Which of 14 crystals that contain fluorine reaches a mean nearest-neighbour distance of 1.7590 Å, within 0.0400 Å? To answer this, the mean nearest-neighbour distance is computed with vdW-DF-C09 in SIESTA 5.4.2 for one candidate at a time.

For all candidates the mean atomic mass is known in advance, as the following table shows.

```
candidate                 mean atomic mass (u)
RbF (rock salt)                           52.2
SrBrF (P4/nmm)                            62.2
AuO2F6 (P-1)                              38.1
Cs2IF (P4/mbm)                           102.9
NiPtF6 (R-3)                              46.0
Sr2Fe2S2OF2 (I4/mmm)                      45.0
ZnPtF6 (R-3)                              46.8
KCrF3 (I4/mcm)                            29.6
K2AgF4 (I4/mmm)                           37.4
KMgF3 (cubic perovskite)                  24.1
PbF2 (Pnma)                               81.7
FeCoF4 (Cmmm)                             31.8
CaSiF6 (Fm-3m)                            22.8
NaPF6 (Fm-3m)                             21.0
```

The choice is guided by earlier results for crystals that contain fluorine, where the mean nearest-neighbour distance is mostly larger when the mean atomic mass is higher.

For PbF2, the first crystal calculated, the mean nearest-neighbour distance is 2.4854 Å. Since the result lies above the target, a crystal with a lower mean atomic mass is taken next: AuO2F6, at 38.1 u, which gives 1.7729 Å. Since the result lies within the tolerance around the target of 1.7590 Å, this crystal is the one sought, and the search is complete.